For Ba2TaBiO6 (Fm-3m), the biaxial strain in the (001) plane is sought at which the density comes to 7.54 g/cm³, with a tolerance of 0.01 g/cm³. Each run is a PBE calculation in GPAW. Calculations are available only at -0.8, 0, +0.8 and +1.6 %.

Beginning at 0 %, the calculation returns 7.72 g/cm³. So far the value is too high. It is known that stretching a crystal usually lowers its density. The next run accordingly used +0.8 % and obtained 7.63 g/cm³. A linear estimate from the last two runs places the target near +1.60 %. The closest setting that can be used is +1.6 %, and it yields 7.54 g/cm³. This satisfies the tolerance around the target 7.54 g/cm³, and the search concludes after three runs.